Using PBEsol in VASP, I look for the biaxial strain in the (0001) plane at which the volume per atom of AlBN2 (R3m) equals 8.33 Å³, within 0.03 Å³. Keep in mind that the calculations cover just -2, -1, 0, +1 and +2 %. Values in between were not computed.

I start at 0 % and get 8.20 Å³. The current result is too low. I use the fact that stretching a crystal usually gives it more volume to choose the side, and run +1 %. The result is 8.34 Å³. Close enough: the search finishes here, after two runs in total. By interpolation between runs, the setting for exactly 8.33 Å³ is about +0.93 %.